### Finding the pressure that gives Sc2PBr (P4/mmm) a target density

The question is which pressure brings the density of Sc2PBr (P4/mmm) to 5.18 g/cm³ within 0.03 g/cm³. I calculate this with PBEsol in GPAW 26.7.0. I could only run the calculations at 0, 4, 8 and 12 GPa.

Starting at 8 GPa, I get 5.00 g/cm³.

Because pressure raises the density and the current value is too low, the next setting to try is 12 GPa. It gives 5.16 g/cm³.

That is close enough to the target of 5.18 g/cm³, and the search ends here.